Here is how I searched 9 crystals of space group Fdd2 for a mean nearest-neighbour distance of 1.902 Å, to within 0.050 Å. Each candidate was calculated separately with PBEsol in VASP. The mean atomic mass is already known for every candidate, and I list it below.

| candidate | mean atomic mass (u) |
|---|---|
| Ca2Pd2Ge | 73 |
| Au2GeS3 | 94 |
| Sr3P4 | 55 |
| NaBiTe2 | 122 |
| VSiGe | 51 |
| Sr3Bi4 | 157 |
| Ca3P4 | 35 |
| Ta2Te2O9 | 59 |
| Co4BC | 43 |

The choice was guided by earlier results on crystals of space group Fdd2: those with a higher mean atomic mass mostly also have a larger mean nearest-neighbour distance.

1. First up was Au2GeS3, at 2.306 Å.
2. Too high. Next I took Ta2Te2O9, whose mean atomic mass is lower (59 u), and got 1.893 Å.

That makes this the crystal I was after, matching 1.902 Å closely enough.